The goal is a density of 7.76 g/cm³, within 0.20 g/cm³, found among 14 crystals that contain nickel. The density of each candidate is calculated in turn with LDA in VASP 6.6.1. The table below gives the mean atomic mass of each candidate, which is known beforehand.

```
candidate              mean atomic mass (u)
CoNi2Cu (Cmmm)                        59.97
NiPdPt2Ge4 (P2_1)                    105.72
VNiSi (half-Heusler)                  45.91
GaNi6Si (P4/mmm)                      56.25
TiNiGe (half-Heusler)                 59.73
NiRu2 (CdI2 type)                     86.94
Al2Ni4BiSb (Pm)                       77.43
Al2Co3Ni3 (P-6m2)                     50.86
Ni2Cu5Pt3 (P2/m)                     102.04
NiBiO3 (Pnma)                         63.13
Fe3Ni3Pt2 (P4mm)                      91.72
NiRuSi2 (Pmn2_1)                      53.98
Ni3Ge (Cu3Au type)                    62.18
NiPdPt2Ge4 (Pm)                      105.72
```

The choice is guided by earlier results for crystals that contain nickel. There, crystals with a higher mean atomic mass mostly had a higher density.

The search opens with NiRu2, whose density is 11.74 g/cm³. That is above the target. A crystal with a lower mean atomic mass should help, so VNiSi (45.91 u) is next, giving 5.88 g/cm³. By a linear estimate, the target needs a mean atomic mass of about 59.07 u. Among the remaining crystals, TiNiGe is closest at 59.73 u. Its result is 6.96 g/cm³. Drawing a straight line through the last two results, the target should lie near a mean atomic mass of 69.97 u. The closest remaining candidate is NiBiO3 (63.13 u), which gave 9.81 g/cm³. The last result sits above the target. Next comes CoNi2Cu, with its lower mean atomic mass of 59.97 u, and it gives 9.72 g/cm³. The window for the mean atomic mass is 59.73 u to 59.97 u, based on the results so far and the rule guiding the search. Checked against the untried candidates, it comes up empty. The nearest value we found was 6.96 g/cm³, for TiNiGe. The search ends without a match.